### Which of the crystals that contain iron has the wanted density

This section searches 10 crystals that contain iron for one with a density of 9.5 g/cm³. A deviation of 0.1 g/cm³ is allowed. Each candidate is calculated separately with PBE in VASP.

Each candidate has a known mean atomic mass. These values are given below.

| candidate | mean atomic mass (u) |
|---|---|
| FeWB (Fmmm) | 83.5 |
| FeN (NiAs type) | 34.9 |
| V2FePd (P4/mmm) | 66.0 |
| FeNi2Rh (Pmm2) | 69.0 |
| GaFe2Co3 (P4/mmm) | 59.7 |
| ZrFeO3 (R3c) | 39.0 |
| MnFe5 (P-3m1) | 55.7 |
| KFe2Hg9 (P6/mmm) | 163.0 |
| VFeRu2 (Heusler) | 77.2 |
| FeSb (P6/mmm) | 88.8 |

Earlier results for crystals that contain iron show a trend. Those with a higher mean atomic mass mostly have a higher density. We use this to guide the choice.

For the first run, I chose GaFe2Co3. Its calculated density is 8.5 g/cm³. This is too low. The next choice is VFeRu2, which has a higher mean atomic mass of 77.2 u. Its result is 9.6 g/cm³. The result lies within the tolerance. This crystal is the answer, found after two runs.